Suppose we need a crystal with a density of 4.60 g/cm³, within 0.08 g/cm³, and we have 9 crystals of space group P-4m2 that contain tellurium to choose from. The density is calculated with PBEsol in VASP, one candidate at a time. We already know the mean atomic mass for all candidates, and it is listed below.

| candidate | mean atomic mass (u) |
|---|---|
| Zn2BeHgTe4 | 106.3 |
| CuSbTe2 | 110.1 |
| CuAsTe2 | 98.4 |
| Zn2TeSe | 84.3 |
| Li12MoTeN8 | 19.0 |
| CuPTe2 | 87.4 |
| CuBiTe2 | 131.9 |
| Al3CuAs2Te2 | 68.7 |
| HgZnTe2 | 130.3 |

Earlier results for crystals of space group P-4m2 that contain tellurium show that those with a higher mean atomic mass mostly have a higher density as well, and we can use this to guide our choice. We begin with HgZnTe2, whose density comes out as 6.96 g/cm³. The result is too high. Following our rule, we turn to Al3CuAs2Te2, which has a lower mean atomic mass of 68.7 u, and obtain 4.59 g/cm³. That is close enough to 4.60 g/cm³, which makes this crystal the one we wanted. We needed two runs to find it.